## Search over biaxial strain in the (0001) plane for a chosen band gap of Ag3AsSe3 (R3c)

For Ag3AsSe3 (R3c), the biaxial strain in the (0001) plane is varied until the band gap reaches 0.50 eV within 0.01 eV. Each run is a PBE calculation in CP2K 2026.2. The geometries come from an earlier relaxation with PBEsol. At present, the runs are limited to 0, +0.5, +1 and +1.5 %.

The search opens with a run at 0 %, which gives 0.48 eV.
Starting from an end of the range produced a value that was too low, so all remaining candidates lie on one side. Next in line is +1 %, with a result of 0.59 eV.
Since the results at 0 % and +1 % bracket the target, +0.5 % is tried next and gives 0.50 eV.
This is within the tolerance, so the search ends here.

Below is a record of each run described so far, listed in the order in which it was carried out.

\begin{tabular}{lr}
\hline
strain (\%) & band gap (eV) \\
\hline
0 & 0.48 \\
1 & 0.59 \\
0.5 & 0.50 \\
\hline
\end{tabular}